## Finding the pressure that gives HfTi2MoSi4 (Pmm2) a chosen density

For HfTi2MoSi4 (Pmm2), I searched for the pressure that gives a density of 6.603 g/cm³ within 0.020 g/cm³, using calculations with PBE in VASP 6.6.1. My calculations are limited to the settings 0, 2, 4 and 6 GPa.

At 4 GPa, where I began, the value came out as 6.701 g/cm³. Because pressure raises the density, and my value was too high, I tried 0 GPa next and obtained 6.458 g/cm³. A straight line through the last two runs reaches the target at about 2.4 GPa. The nearest setting I could use was 2 GPa, and it gave 6.605 g/cm³. Because this result is within the tolerance of the target, I did not need any further runs.

All of the runs from this section are summarised below in the order they were made.

```
pressure (GPa)  density (g/cm³)
4                         6.701
0                         6.458
2                         6.605
```